Looking through films with (111) faces for the right net spin moment per atom

I went looking among 11 films with (111) faces for one with a net spin moment per atom of 0.890 μB (tolerance 0.070 μB), running SIESTA with LDA on one candidate after another. The structures themselves come from an earlier relaxation with PBE.

Earlier calculations give the density of states near the Fermi level for each candidate, as follows:

| candidate | crystal structure | film | DOS within 0.2 eV of the Fermi level (states/eV per atom) |
|---|---|---|---|
| Ta9Fe2(111) | – | 10 Å, Fe at the surface | 1.44 |
| NiPt3(111) | Cu3Au type | 9.0 Å | 1.82 |
| Ga2Fe3Pt3(111) | – | 8 Å, Pt at the surface | 0.78 |
| Ni3Pt(111) | Cu3Au type | 4.2 Å | 2.01 |
| VAg3(111) | Cu3Au type | 7.2 Å | 0.98 |
| GaFe3(111) | – | 8 Å, Fe at the surface | 0.97 |
| Ni(111) | fcc | 8.1 Å | 1.90 |
| Mn3Ga2Fe3(111) | – | 8 Å, Mn at the surface | 1.28 |
| Ga2Fe3Ni3(111) | – | 8 Å, Ni at the surface | 0.86 |
| Fe(111) | bcc | 9.8 Å | 1.20 |
| FeNi3(111) | Cu3Au type | 4.1 Å | 1.27 |

Earlier results for films with (111) faces show that those with a higher density of states near the Fermi level mostly have a smaller net spin moment per atom, so I used that to guide my choice.

I began with Ta9Fe2(111) and found a net spin moment per atom of 0.193 μB.

Too low. Next I took VAg3(111), whose density of states near the Fermi level is lower (0.98 states/eV per atom), and got 0.863 μB.

So this one fits, and I did not need to look further.